On the share of N replaced by As required for a given mean nearest-neighbour distance of GaN (wurtzite)

The aim was a mean nearest-neighbour distance of 2.33 Å for GaN (wurtzite), to within 0.04 Å, by adjusting the share of N replaced by As. The calculations used HSE06 in the unnamed plane-wave code. No settings other than 0, 33.3, 50, 83.3 and 100 % can be used for the runs.

At 50 %, the calculation gives 2.09 Å.

Because the result is too low and the trend is not yet known, I ran a second calculation at 100 %. The result was 2.46 Å.

Drawing a straight line through the two most recent points puts the target near 82 %, so the next run is at 83.3 %, the closest setting available, and it yields 2.24 Å.

The search ends without a suitable setting. The target of 2.33 Å lies between the results for 83.3 % and 100 %, which are neighbouring settings, but neither result falls within the tolerance. The closer of the two is 83.3 %, with 2.24 Å. A linear interpolation between the two results reaches the target at roughly 90 %.